We look for the share of Te replaced by Se that brings the density of Te (P3_121) to 6.239 g/cm³, allowing a deviation of 0.050 g/cm³. Each run uses LDA in the unnamed plane-wave code. Calculations can only be carried out at the following settings: 0, 33.3, 66.7, 83.3 and 100 %.

We start at 0 %. The result is 6.770 g/cm³. Next comes 66.7 %, which gives 6.226 g/cm³. It is chosen because the first run, made at the extreme setting, gave a value that was too high, so only settings on the opposite side are left to try. Since this value lies within the tolerance, no further run is needed. The exact value of 6.239 g/cm³ would lie at about 65.1 %, by interpolation between the runs.